## Screening of crystals that contain molybdenum for a chosen maximum atomic spin moment

I wanted to find which of 16 crystals that contain molybdenum has a maximum atomic spin moment of 2.99 μB, within 0.09 μB, calculating the maximum atomic spin moment for one candidate at a time with PBE in SIESTA 5.4.2. The geometries come from a prior relaxation with PBEsol.

The density of states near the Fermi level of each candidate is known from earlier calculations and is listed below.

| candidate | DOS within 0.2 eV of the Fermi level (states/eV per atom) |
|---|---|
| MnMo (Cmmm) | 0.92 |
| CoMo3 (Immm) | 1.04 |
| Cr2WMoN4 (Pmm2) | 0.56 |
| AlCo2Mo (Heusler) | 0.88 |
| FeMoSi2 (P2_1) | 0.75 |
| Co3Mo (Cu3Au type) | 0.80 |
| Ca2FeMoSi2 (P-4m2) | 0.62 |
| MoO2 (P4_2/mnm) | 0.39 |
| CoPtMo6 (Pm-3) | 1.10 |
| FePt2Mo (P4/mmm) | 0.61 |
| Sr2CoMoO6 (Fm-3m) | 0.40 |
| Ta2CoMo (Heusler) | 0.74 |
| Cr2MoN3 (P-3m1) | 0.77 |
| MnMoP2 (P-3m1) | 0.48 |
| Ag6Mo (Fm-3m) | 0.46 |
| CrMoSi2S2 (P2/m) | 0.62 |

Earlier results for crystals that contain molybdenum link the two properties: a higher density of states near the Fermi level mostly means a smaller maximum atomic spin moment. I pick the candidate accordingly.

My first calculation was for Ca2FeMoSi2. It gave 2.32 μB. To bring the value up, I picked Ag6Mo, with a lower density of states near the Fermi level (0.46 states/eV per atom), and got 3.08 μB. That matches the target of 2.99 μB within the tolerance, so this is the crystal I was after.